The in-plane stress of WMo2 (Fmmm) is to be brought to 10.5 GPa, within 1.0 GPa, by choice of the biaxial strain in the (100) plane. Runs at several settings are calculated with EAM in LAMMPS. The runs are restricted to -2, -1, +1 and +2 %.

A starting run at -1 % yields -5.4 GPa. It is known that more stretching needs more tensile stress. With the current value too low, the search was therefore moved to +2 %, which gave 10.0 GPa. With this, the target of 10.5 GPa is met within the tolerance, and the search is ended.